Which share of Ti replaced by Hf gives Ti3Co3SiGe2 (P-6) a density of 10.0 g/cm³? We accept results within 0.2 g/cm³. The calculations use the unnamed code with PBEsol. The available settings are 0, 33.3, 66.7 and 100 %. Runs at any other setting are not possible.

The first setting is 0 %. It gives 7.0 g/cm³. We started at an extreme setting. The value there is too low. This leaves settings on one side only. Next comes 33.3 %, with a result of 8.5 g/cm³. By a straight line through the last two runs, the target lies near 67 %. The nearest setting is 66.7 %. It yields 10.0 g/cm³. This is close enough to 10.0 g/cm³. The search ends after three runs.